Finding the biaxial strain in the (001) plane that gives LuAu (CsCl type) a target volume per atom

Using SevenNet-0 in SevenNet, the biaxial strain in the (001) plane was adjusted from run to run to bring the volume per atom of LuAu (CsCl type) to 22.38 Å³, within 0.02 Å³. The available settings are limited to 0, +1, +2 and +3 %.

The search begins at 0 %, which yields 22.02 Å³. It is known that stretching a crystal usually gives it more volume. As the value at this point was too low, +2 % was chosen next and returned 22.25 Å³. From a linear estimate the target should lie at roughly +3.1 %. The run is made at +3 %, the closest available setting, and returns 22.38 Å³. This meets the target within the tolerance, and the search finished after three runs.